The question addressed here is which of 10 crystals of space group P6_3/mmc has a linear thermal expansion coefficient at 300 K of 24.06 ×10⁻⁶/K, within 0.80 ×10⁻⁶/K. The linear thermal expansion coefficient at 300 K is calculated for one candidate at a time with PBEsol in VASP. Earlier calculations provide the bulk modulus of each candidate, as listed in the following table.

```
candidate  bulk modulus (GPa)
GaAgO2                    156
LiO                        79
LiZn3                      70
GaCuO2                    167
Ag                        118
SrAgP                      63
ScAuO2                    150
MoC                       293
KZnSb                      28
GaAuO2                    175
```

For crystals of space group P6_3/mmc, the linear thermal expansion coefficient at 300 K has been found in most cases to decrease as the bulk modulus increases, which informs the selection of the next candidate.

The first candidate is Ag, and its linear thermal expansion coefficient at 300 K comes out at 16.76 ×10⁻⁶/K.

Because this value is below the target, the next calculation concerns LiZn3, whose bulk modulus is lower, at 70 GPa. It returns 24.14 ×10⁻⁶/K.

This crystal thus satisfies the condition of the search, which ends here.